**Pressure as a handle on the minimum direct gap of LiBr (rock salt)**

We look for the pressure that gives LiBr (rock salt) a minimum direct gap of 6.598 eV, within 0.040 eV, using HSE06@PBE calculations in GPAW. Before these calculations, the structures had been relaxed with another method, r2SCAN. You may choose from 0, 1.5, 3 and 6 GPa, and no other settings are possible.

The first run, at 0 GPa, gives 6.162 eV. Since the starting setting was an extreme one and its result came out too low, the search can only move in one direction. Trying 1.5 GPa gives 6.391 eV.

Next, a linear estimate from the last two runs gives about 2.9 GPa, so the run is made at 3 GPa. It gives 6.615 eV. This result lies within the tolerance, and the search ends here.